## Control of Fermi velocity in Ni2AsBr (P-6m2) by pressure

At which pressure does the Fermi velocity of Ni2AsBr (P-6m2) reach 4.123 ×10⁵ m/s, within 0.030 ×10⁵ m/s? This is answered by calculations with WC in SIESTA 5.4.2. For this question, the available settings are 0, 5, 10 and 15 GPa only.

Starting at 0 GPa, the calculation gives 3.658 ×10⁵ m/s. Since the first run sat at the end of the available range and fell short of the target, the remaining candidates all lie on one side. 10 GPa is taken next and yields 4.116 ×10⁵ m/s. The target is reached within the tolerance after two runs, and the search ends here.